**Finding the strain along [100] under uniaxial stress that gives HfTiSe4 (Cmmm) a set density**

Using PET-MAD-S 1.6 in UPET, we searched for the strain along [100] under uniaxial stress giving a density of 6.062 g/cm³ for HfTiSe4 (Cmmm), to within 0.010 g/cm³. Only the settings 0, +1.5, +3 and +4.5 % were accessible to the calculations.

We started at 0 %, which gave 6.199 g/cm³. So far the value had been too high. As stretching a crystal usually lowers its density, the search continued at +1.5 %, where the result was 6.134 g/cm³. Following a straight line through the previous two runs to about +3.2 %, we ran at the nearest setting, +3 %, and obtained 6.066 g/cm³. This was within the tolerance, and the search ended after three runs.